The task is to find which of 11 films with (10-10) faces has an ionisation energy of 6.34 eV, within 0.06 eV. We calculate the ionisation energy for one candidate at a time with LDA in CP2K. We did not relax the structures with the same method. They had already been relaxed with PBEsol.

Here are the band gaps of the candidates, all from earlier calculations.

\begin{tabular}{lrrr}
\hline
candidate & crystal structure & film & band gap (eV) \\
\hline
Sc2Al3InN6(10-10) & P31m & 4.9 Å & 1.6 \\
ScAl2InO6(10-10) & P-3m1 & 11.2 Å & 1.8 \\
GaSb(10-10) & wurtzite & 11.2 Å & 0.4 \\
GaAs(10-10) & wurtzite & 10.4 Å & 0.9 \\
Pb3Te2Se(10-10) & P-3m1 & 15.5 Å & 0.5 \\
In6PN5(10-10) & P31m & 5.5 Å & 0.7 \\
Ga2InN3(10-10) & – & 8 Å, In at the surface & 0.3 \\
AlInO3(10-10) & P6\_3/mmc & 8.5 Å & 1.3 \\
KTlCl2(10-10) & P-3m1 & 7.5 Å & 3.5 \\
GaN(10-10) & – & 8 Å, Ga at the surface & 1.6 \\
MgO(10-10) & P6\_3/mmc & 15.1 Å & 3.1 \\
\hline
\end{tabular}

We can use a trend from earlier results here. For films with (10-10) faces, those with a larger band gap mostly also have a higher ionisation energy. Our first candidate, GaSb(10-10), gives an ionisation energy of 4.61 eV. The value is below the target, so we go to a larger band gap. MgO(10-10), with 3.1 eV, gives 5.56 eV. To bring the result up, we choose KTlCl2(10-10), whose band gap of 3.5 eV is larger. Its result is 6.34 eV. This crystal meets the target of 6.34 eV within the tolerance, so we stop after three runs.